**LiH (rock salt): setting the mean nearest-neighbour distance through the choice of share of Li replaced by Na**

I searched for the share of Li replaced by Na that gives LiH (rock salt) a mean nearest-neighbour distance of 2.14 Å, accepting a deviation of 0.02 Å. All runs used r2SCAN+D4 with the unnamed plane-wave code. It should be said that the calculations are restricted to 0, 25, 50, 75 and 100 %.

At 50 %, the calculation gives 2.23 Å. Too high, but with only one run the direction is unknown. A run at 25 % gave 2.13 Å. The target is met at 25 %, where the calculation gives 2.13 Å. In total, two runs were made. Exactly 2.14 Å would be expected at about 27.5 %, by interpolation between the runs.